## Finding the pressure at which GaAl3N4 (P-4m2) reaches the wanted mean nearest-neighbour distance

Goal: the pressure at which the mean nearest-neighbour distance of GaAl3N4 (P-4m2) reaches 1.8472 Å, within 0.0030 Å. Calculations with r2SCAN in VASP answer this. The available settings are limited to 0, 5, 10, 15 and 20 GPa.

The first run, at 0 GPa, gives 1.8980 Å.

So far the result is too high, and pressure usually brings the atoms closer together. The search therefore moves to 10 GPa, giving 1.8703 Å.

A straight line through the last two runs reaches the target at about 18.3 GPa. The nearest available setting, 20 GPa, gives 1.8470 Å.

That lies within tolerance of the target of 1.8472 Å. The search ends after three runs.